For SiO2 (rutile), the band gap depends on the biaxial strain in the (001) plane. Runs with HSE06@PBE in GPAW find the biaxial strain in the (001) plane that gives 7.7 eV, within 0.1 eV. The structures used here come from a relaxation with PBEsol. That step came first. Runs are possible only at -2, -1, 0, +1 and +2 %.

Run 1 is at +2 %. It gives 7.2 eV. The value from the first run is too low. That run used an extreme setting, so only one direction is left. We take 0 % next. The result is 7.5 eV. Drawing a straight line through the last two results points to about -1.3 %. The next run is at -1 %, the nearest possible. It gives 7.7 eV. This matches 7.7 eV within the tolerance. The search stops after three runs.